Target: a volume per atom of 31.67 Å³ for Cd2AsCl (P3m1), within 0.07 Å³. The biaxial strain in the (0001) plane is varied, and each run is calculated with PBE in VASP. Only the settings -2.4, -1.2, 0, +1.2 and +2.4 % are accessible to the calculations.

A first run at 0 % gives 30.95 Å³. As the value is too low and stretching a crystal usually gives it more volume, the next run uses +2.4 %. The result is 31.67 Å³. This satisfies the target within tolerance, and the search ends.